This search looks for a crystal among 12 crystals that contain lanthanum whose mean nearest-neighbour distance comes to 3.0970 Å, to within 0.0400 Å. Each is calculated in turn with r2SCAN+D4 in VASP. Mean atomic mass is already known for all candidates:

```
candidate	structure	mean atomic mass (u)
BaNaLaTeO6	F-43m	52.3
LaAlO3	Imma	42.8
LaZnSi	P6_3/mmc	77.5
LaSb	rock salt	130.3
LaCu2	P6/mmm	88.7
LaS	rock salt	85.5
LaAlO3	cubic perovskite	42.8
BaLaAgTeO6	F-43m	60.8
BaLiLaTeO6	F-43m	50.7
LaC2	I4/mmm	54.3
LaClO	P4/nmm	63.5
La2Te2S	R-3m	113.0
```

Earlier results on crystals that contain lanthanum show a trend: where mean atomic mass is higher, mean nearest-neighbour distance is mostly larger. Candidates are chosen with this in mind. Run 1, BaNaLaTeO6: 2.1278 Å. The result is below target, so La2Te2S, with a higher mean atomic mass of 113.0 u, is next. It gives 3.0999 Å. The result is close enough to 3.0970 Å, so this crystal is the one. Search finished.